Here the search runs over 9 crystals of three elements. The aim is a band gap of 1.621 eV, within 0.050 eV, and each candidate is calculated separately with G0W0@PBEsol in VASP. The geometry of each crystal comes from an earlier relaxation with r2SCAN, which is a different method from the one used here.

The table below gives the mean atomic mass of each candidate, which is known beforehand.

| candidate | structure | mean atomic mass (u) |
|---|---|---|
| TiRuTe | half-Heusler | 92.18 |
| TlBiS2 | R-3m | 119.37 |
| CaBe2As2 | P-3m1 | 41.59 |
| Ga2AsP | P-4m2 | 61.34 |
| HfZnO3 | R3c | 58.37 |
| YTlS2 | R-3m | 89.35 |
| MgHgS2 | R3m | 72.25 |
| Al3GaSb4 | P-43m | 79.71 |
| AlInP2 | Pmn2_1 | 50.94 |

For crystals of three elements, previous results indicate that the mean atomic mass and the band gap tend to move in opposite directions, those with a higher mean atomic mass mostly having a smaller band gap. We use this to pick candidates.

The search starts with TiRuTe. Its band gap is 1.125 eV. Too low. Following the rule of thumb, we choose Al3GaSb4, whose mean atomic mass of 79.71 u is lower, and find 0.977 eV. Contrary to the rule of thumb, Al3GaSb4 lies further from the target. Evidently the mean atomic mass is not the whole story, and we continue. To bring the value up, we move to a lower mean atomic mass and take MgHgS2, at 72.25 u. The calculation gives 1.456 eV. A linear estimate from the last two results places the target near a mean atomic mass of 69.68 u. The closest candidate left is Ga2AsP, with 61.34 u. It yields 1.648 eV. This crystal is therefore the one we were looking for.